**Search among lead-doped crystals that contain aluminium for a given change in volume per atom**

Among 12 lead-doped crystals that contain aluminium, which one reaches a change in volume per atom of 2.3 % within 0.1 %? PBE calculations in VASP test one candidate at a time.

Each candidate's distance to the site's neighbours, as found in earlier calculations, appears in the table below.

| candidate | crystal structure | defect | mean distance to neighbours (Å) |
|---|---|---|---|
| AlNiCuAg | F-43m | Pb-doped, cell of 32 atoms | 2.7515 |
| RbLaAl2As2 | Pm | Pb-doped, cell of 24 atoms | 2.9325 |
| AlN | rock salt | Pb-doped, cell of 54 atoms | 2.2475 |
| GaAl3As4 | P2/m | Pb-doped, cell of 32 atoms | 2.8774 |
| GaAlN2 | R3m | Pb-doped, cell of 28 atoms | 2.2652 |
| YAl4GaN6 | Cm | Pb-doped, cell of 24 atoms | 2.3194 |
| Al6GaAs7 | R3m | Pb-doped, cell of 42 atoms | 2.7910 |
| YAl2 | cubic Laves | Pb-doped, cell of 24 atoms | 2.9374 |
| AlGa5N6 | Cm | Pb-doped, cell of 36 atoms | 2.2504 |
| Al3Ga2InN6 | Cm | Pb-doped, cell of 24 atoms | 2.2272 |
| Al2Ga2GeO8 | C2/m | Pb-doped, cell of 26 atoms | 2.2912 |
| AlInCu2O4 | R-3m | Pb-doped, cell of 32 atoms | 2.2829 |

For lead-doped crystals that contain aluminium, earlier results link a larger distance to the site's neighbours to a smaller change in volume per atom in most cases. The choice of the next candidate follows this trend.

For the first candidate, Pb-doped AlNiCuAg, the change in volume per atom comes out as 2.9 %. To lower the result, a crystal with a larger distance to the site's neighbours is taken: Pb-doped GaAl3As4 (2.8774 Å). Its result is 3.2 %. This goes against the rule of thumb: the value for Pb-doped GaAl3As4 lies further from the target. Other factors besides the distance to the site's neighbours play a part. To lower the result, a crystal with a larger distance to the site's neighbours is taken: Pb-doped YAl2 (2.9374 Å). Its result is 2.3 %. Its result meets the target of 2.3 % within the tolerance, and the search among the crystals ends.